The question for HgO (rock salt) is at which pressure its volume per atom reaches 13.98 Å³, within 0.06 Å³. We are answering it with MS2 calculations in VASP. The available settings are 0, 4, 8, 12 and 16 GPa, and nothing in between can be run.

At 8 GPa, the starting point, the result is 13.63 Å³. Our current value is too low, and pressure lowers the volume per atom. That tells us which side to search, so the next setting was 4 GPa, giving 13.97 Å³. This is close enough to the target of 13.98 Å³, and we stop after two runs.